The question is which biaxial strain in the (001) plane brings the mean nearest-neighbour distance of LiBiS2 (P4/mmm) to 2.7087 Å, within 0.0006 Å. Calculations with PBEsol in CP2K answer it. Runs are possible only at 0, +0.75, +1.5 and +2.25 %.

First setting: +2.25 %. Result: 2.7050 Å. The first setting lay at the edge of the range. The resulting value was too low. The search could only continue in one direction. It continued with +0.75 %. The value there is 2.7128 Å.

A straight line through the last two results points to roughly +1.54 %. The next run uses +1.5 %, the nearest setting. It yields 2.7089 Å. This is close enough to 2.7087 Å. The search is complete.